Goal: pick, from 8 crystals that contain cadmium, a crystal with a band gap of 1.889 eV within 0.030 eV. The band gap comes from LAK runs in VASP, one candidate at a time. A prior HSE06 relaxation fixes the structures used here. Below, the table shows the mean atomic mass already available for all candidates.

| candidate | structure | mean atomic mass (u) |
|---|---|---|
| CdSiAsP | Cc | 62 |
| ZnCd4Te4Se | R3m | 110 |
| CdSnO3 | R3c | 56 |
| Cd4SiGeO8 | P2/m | 48 |
| Cd4TeSeS2 | Cm | 90 |
| MgZn3Cd2S6 | P31m | 53 |
| Cd2SnO4 | Pbam | 58 |
| Cd4HgTe4Se | R3m | 124 |

Earlier results for crystals that contain cadmium show that a higher mean atomic mass mostly goes with a smaller band gap. This guides the choice of the next candidate.

The search begins with CdSiAsP. Its band gap comes out at 1.756 eV. The result falls short of the target. We move to a lower mean atomic mass and take CdSnO3 (56 u), which yields 1.870 eV. That result matches the target within the tolerance, and this crystal is the one the search looks for.